The question is which of 10 sheets that contain chlorine reaches an ionisation energy of 8.907 eV to within 0.080 eV. Candidates are calculated one after another with HSE06@PBE in GPAW 26.7.0. Before these calculations, all structures were relaxed with r2SCAN+D3(BJ).

Values of band gap from earlier calculations are given for all candidates in the table below.

| candidate | form | band gap (eV) |
|---|---|---|
| Cd2I3Cl | 2 layers | 3.0 |
| AlCl3 | 3 layers | 6.8 |
| YCl3 | 2 layers | 6.4 |
| ZnGeCl6 | single layer | 4.1 |
| AgBiCl2O | single layer | 2.6 |
| Mg3ICl5 | single layer | 6.1 |
| CdCl2 | single layer | 5.3 |
| GaTeCl | 2 layers | 3.1 |
| AlClO | 3 layers | 7.5 |
| Cd3Br4Cl2 | single layer | 4.6 |

For sheets that contain chlorine, previous results show that the ionisation energy is mostly higher where the band gap is larger. The next candidate is chosen with this in mind.

1. The first candidate is Mg3ICl5, and its ionisation energy comes out at 7.915 eV.
2. Below target. Next: AlClO, larger band gap (7.5 eV). Result: 8.872 eV.

AlClO meets the target of 8.907 eV with 8.872 eV, after two runs.